### Adjustment of the minimum direct gap of V2MnCoAs2 (R3m) by biaxial strain in the (11-20) plane

This entry records the search for the biaxial strain in the (11-20) plane at which the minimum direct gap of V2MnCoAs2 (R3m) reaches 0.915 eV, within 0.010 eV. Each run is an HSEsol calculation performed in the unnamed plane-wave code. Relaxation of the crystal structures had been carried out beforehand with PBE. Calculations are available only at the following settings: -4.5, -3, -1.5 and 0 %.

The first run, at 0 %, gives 1.124 eV. At the extreme setting used first, the value was too high. This leaves only the settings on one side to be tried. The run at -1.5 % gives 1.071 eV.

The last step moved the value in the right direction but not far enough, so the next run is made further on, at -3 %. It gives 1.001 eV. From the last two runs, a linear estimate puts the target at about -4.8 %. Of the settings available, -4.5 % lies closest, and there the result is 0.915 eV. The target is thus met at -4.5 %, with a value of 0.915 eV. The search took four runs.